## Finding a target surface energy among films with (110) faces that contain iridium

The task: among 10 films with (110) faces that contain iridium, find one with a surface energy of 2.61 J/m², within 0.07 J/m². Each candidate is calculated in turn with SevenNet-0 in SevenNet.

The mean nearest-neighbour distance of every candidate is known from earlier calculations. Here they are.

| candidate | crystal structure | film | mean nearest-neighbour distance (Å) |
|---|---|---|---|
| NiIr(110) | P4/mmm | 7.5 Å | 2.561 |
| YIr(110) | CsCl type | 4.8 Å | 2.854 |
| Al3NiCuIr(110) | P4mm | 8.4 Å | 2.476 |
| IrO2(110) | rutile | 12.8 Å | 1.967 |
| Co3Ir(110) | Cmc2_1 | 8.7 Å | 2.466 |
| AlIr(110) | CsCl type | 8.5 Å | 2.524 |
| Ir(110) | fcc | 4.1 Å | 2.620 |
| NiIrSi2(110) | Pmm2 | 4.5 Å | 2.360 |
| HfCoIrSi2(110) | Cmme | 7.1 Å | 2.360 |
| Li2GaIr(110) | F-43m | 4.2 Å | 2.464 |

A rule from earlier results applies to films with (110) faces that contain iridium. Those with a larger mean nearest-neighbour distance mostly have a higher surface energy. So the mean nearest-neighbour distance guides the choice. First up: HfCoIrSi2(110), with a surface energy of 1.65 J/m². Below target, so the search turns to a larger mean nearest-neighbour distance. Ir(110) has 2.620 Å and gives 2.62 J/m². It meets the tolerance. This crystal is the answer, found after two runs.